Setting the electron affinity of MgTe (wurtzite) by means of the thickness of a film with (10-10) faces

I searched for the thickness of a film with (10-10) faces at which the calculated electron affinity of MgTe (wurtzite) equals 3.312 eV within 0.010 eV. All runs used PBE in SIESTA. Only a fixed set of settings could be run, namely 4, 7.9, 11.9 and 15.8 Å.

My first calculation was made at 7.9 Å and gave 3.285 eV. Too low a value and no indication of direction led to a second run, at 4 Å, which yielded 2.789 eV. Moving in that direction increased the distance from the target, so the next setting was 11.9 Å, on the other side. It gave 3.316 eV. This falls within the tolerance, and the search was complete.